## Screening crystals of space group Pm-3m that contain antimony by volume per atom

Among 11 crystals of space group Pm-3m that contain antimony, one with a volume per atom of 30.23 Å³, within 1.00 Å³, is sought. Each candidate gets a separate PBE calculation in VASP.

The candidates and their known mean atomic masses:

<table>
<tr><th>candidate</th><th>mean atomic mass (u)</th></tr>
<tr><td>Sb3S2</td><td>85.9</td></tr>
<tr><td>Cr3MoSb</td><td>74.7</td></tr>
<tr><td>Mg3BiSb</td><td>80.7</td></tr>
<tr><td>Zr3Sb2</td><td>103.4</td></tr>
<tr><td>Cs3KSb</td><td>111.9</td></tr>
<tr><td>Cs3Sb4Se</td><td>120.6</td></tr>
<tr><td>Zr3SbH</td><td>79.3</td></tr>
<tr><td>YSb3As4</td><td>94.2</td></tr>
<tr><td>Au3SbS3</td><td>115.5</td></tr>
<tr><td>Sb8H</td><td>108.3</td></tr>
<tr><td>Be3SbP</td><td>36.0</td></tr>
</table>

Within crystals of space group Pm-3m that contain antimony, earlier results indicate that the volume per atom is mostly larger where the mean atomic mass is higher. This guides which candidate comes next.

The first candidate is Cs3Sb4Se, with a volume per atom of 46.69 Å³. The value exceeds the target, which points to a lower mean atomic mass. Zr3Sb2, with 103.4 u, gives 29.49 Å³. That matches the target of 30.23 Å³, so this is the crystal sought. The search ends after two runs.